### Selection among crystals that contain caesium by minimum direct gap

A crystal is sought among 13 crystals that contain caesium whose minimum direct gap lies within 0.200 eV of 3.560 eV. The candidates are calculated in turn with LAK, run in VASP. All calculations used structures previously relaxed with r2SCAN.

Known mean atomic masses of the candidates:

```
candidate               mean atomic mass (u)
CsAuC2N2 (R-3)                            64
CsRbAl2Cl6 (F-43m)                        49
CsScHf2O6 (Amm2)                          63
Cs2TeCl6 (Fm-3m)                          67
Cs2SnPbBr2Cl4 (I4/mmm)                    89
Cs2RbAsBr6 (Fm-3m)                        91
CsLiCl2 (P4/nmm)                          53
CsRbTl2Cl6 (F-43m)                        84
CsRbIn2Cl6 (F-43m)                        66
CsSnI3 (P4/mbm)                          126
Cs3BrCl2 (P-3m1)                          92
Cs2PtC2 (P-3m1)                           97
CsRb2ScF6 (I4/m)                          46
```

For crystals that contain caesium, earlier results suggest that a higher mean atomic mass usually comes with a smaller minimum direct gap, so the choice follows that trend. The calculation for CsRb2ScF6, the first candidate, gives a minimum direct gap of 6.787 eV. The result is above the target. The next candidate should have a higher mean atomic mass, and Cs2SnPbBr2Cl4 (mean atomic mass 89 u) gives 1.608 eV. A straight line through the last two results puts the target at a mean atomic mass of about 73 u. Of the remaining candidates, Cs2TeCl6 comes nearest (67 u) and gives 3.159 eV. From a linear estimate, the target corresponds to a mean atomic mass of roughly 61 u. We therefore calculate CsScHf2O6, whose mean atomic mass of 63 u is nearest to this, and obtain 4.302 eV. A candidate with a higher mean atomic mass should bring the value down. The next one is CsRbIn2Cl6, whose mean atomic mass is 66 u, and it gives 2.459 eV. The last value is too low. Choosing a lower mean atomic mass leads to CsAuC2N2, with a mean atomic mass of 64 u, which gives 3.660 eV. This matches the target of 3.560 eV within the tolerance. The crystal sought has been found.